Which of 10 crystals that contain silver has a maximum zone-centre phonon frequency without LO shift of 439 cm⁻¹, within 20 cm⁻¹? We calculated the maximum zone-centre phonon frequency without LO shift with PBE in Quantum ESPRESSO 7.5, one candidate at a time. The table gives the mean atomic mass, known beforehand for all candidates.

```
candidate	mean atomic mass (u)
NaAg3Cl4 (P-43m)	61
Ag2SiF6 (Fm-3m)	40
AlAgO2 (P6_3/mmc)	42
MgInAg2 (Heusler)	89
InAgO2 (R-3m)	64
Sc2AgSn (F-43m)	79
KAgSiF6 (F-43m)	32
NaAg3I4 (P-43m)	107
CdAg (CsCl type)	110
ZnAg3 (Cu3Au type)	97
```

We guided the choice by a trend seen in earlier results for crystals that contain silver. Those with a higher mean atomic mass mostly show a lower maximum zone-centre phonon frequency without LO shift. For AlAgO2, the first candidate, the maximum zone-centre phonon frequency without LO shift is 757 cm⁻¹. The value is too high. The next candidate, Sc2AgSn, has a higher mean atomic mass of 79 u and gives 173 cm⁻¹. A straight line through the last two results points to a mean atomic mass near 62 u. The nearest candidate left is NaAg3Cl4 (61 u), and it gives 193 cm⁻¹. The search ended without a match. From the results so far and the search rule, the wanted crystal should have a mean atomic mass between 42 u and 61 u. None of the untried candidates lies in this range. The closest result was that of NaAg3Cl4, with 193 cm⁻¹.